Adjusting share of Se replaced by Te to reach a target mean nearest-neighbour distance in HfSe2 (CdI2 type)

This section reports on a search for the share of Se replaced by Te at which HfSe2 (CdI2 type) attains a mean nearest-neighbour distance of 2.77 Å, with a tolerance of 0.01 Å. All runs use rVV10 in the unnamed code. Only the settings 0, 25, 50, 75 and 100 % are open to calculation in the present work.

The initial run was made at 25 % and produced 2.74 Å.

This value is too low, and a single run does not show in which direction to proceed. A second run was therefore made at 50 %, giving 2.77 Å. This lies within the tolerance of the target, and the search is concluded after two runs.